This search looks for the strain along [001] under uniaxial stress at which the volume per atom of Sc2GeTe2Se2 (Imm2) comes to 26.090 Å³, to within 0.050 Å³. PBE calculations, run in VASP. The grid of settings is fixed at -3.6, -2.4, -1.2 and 0 %, so every run has to use one of these.

Run 1: 0 %, result 26.755 Å³. As stretching a crystal usually gives it more volume, a value that is too high calls for a step toward -1.2 %. That run gives 26.499 Å³. Drawing a line through the last two results gives about -3.1 %. At -3.6 % the result is 25.999 Å³. Next setting -2.4 %, between -3.6 % and -1.2 %. Result: 26.248 Å³. The target of 26.090 Å³ is bracketed by the neighbouring settings -3.6 % and -2.4 %, yet both results miss the tolerance. The nearer one is -3.6 %, giving 25.999 Å³. A straight line between them reaches 26.090 Å³ at about -3.2 %. No available setting meets the target.